## Finding a suitable lattice thermal conductivity at 300 K among crystals of two elements

Among 12 crystals of two elements, the aim was to find one with a lattice thermal conductivity at 300 K of 50 W/(m K), within 4 W/(m K). Each candidate was calculated separately with r2SCAN in the unnamed plane-wave code.

The following table gives the transverse speed of sound of the candidates, which had been calculated earlier.

```
candidate          transverse speed of sound (km/s)
Si3N4 (P6_3/m)                                6.407
Nb2O5 (Pmmn)                                  3.525
SiO2 (P3_221)                                 4.077
HfO2 (Pca2_1)                                 3.369
AlP (zinc blende)                             4.694
ZrO2 (P2_1/c)                                 3.989
Si5Sn (P3m1)                                  4.214
Ta2O5 (Pmmn)                                  2.903
SiGe (R-3m)                                   4.004
CdS (wurtzite)                                1.890
AlP (wurtzite)                                4.628
Si7Ge5 (P3m1)                                 4.176
```

Among crystals of two elements, a higher transverse speed of sound had mostly come with a higher lattice thermal conductivity at 300 K in earlier results, so this trend was followed when picking candidates.

The first candidate was ZrO2, with a calculated lattice thermal conductivity at 300 K of 10 W/(m K).

Since the result was below the target, I moved to a higher transverse speed of sound and took AlP (zinc blende) (4.694 km/s). This gave 107 W/(m K).

The last two results, joined by a straight line, pointed to a transverse speed of sound of about 4.280 km/s. The next candidate was therefore Si5Sn, with 4.214 km/s, and it gave 49 W/(m K).

This was the crystal that was being looked for, so the search ended.